This section follows a search for the pressure at which the Grüneisen parameter of Nb (bcc) equals 1.585 within 0.006, using PBEsol in VASP. It is worth keeping in mind that the runs are limited to a fixed set of settings, namely 0, 2, 4, 6 and 8 GPa.

The first run, at 2 GPa, gives 1.676. We are above the target, and with only one run the way forward is not clear. At 6 GPa the value is 1.613.

A linear estimate based on the last two runs places the target at roughly 7.8 GPa. At 8 GPa, the closest setting we can use, the result is 1.583. This agrees with the target within the tolerance, which concludes the search.

For reference, the runs described in this section are gathered below, listed in the order in which they were performed.

<table>
<tr><th>pressure (GPa)</th><th>Grüneisen parameter at 300 K</th></tr>
<tr><td>2</td><td>1.676</td></tr>
<tr><td>6</td><td>1.613</td></tr>
<tr><td>8</td><td>1.583</td></tr>
</table>